**Finding the thickness of a film with (11-20) faces that gives Ti2CO (R-3m) a chosen surface energy**

Runs with LDA in CP2K are used to find the thickness of a film with (11-20) faces that brings the surface energy of Ti2CO (R-3m) to 3.20 J/m², within 0.01 J/m². The choice is limited to 4.5, 6, 7.5 and 9 Å, since runs are possible only there.

Starting at 9 Å, the value is 3.13 J/m². Too low at the end of the range: the first run leaves only one side to search. Running 7.5 Å next gives 3.20 J/m². The search therefore ends, since the result is within the tolerance.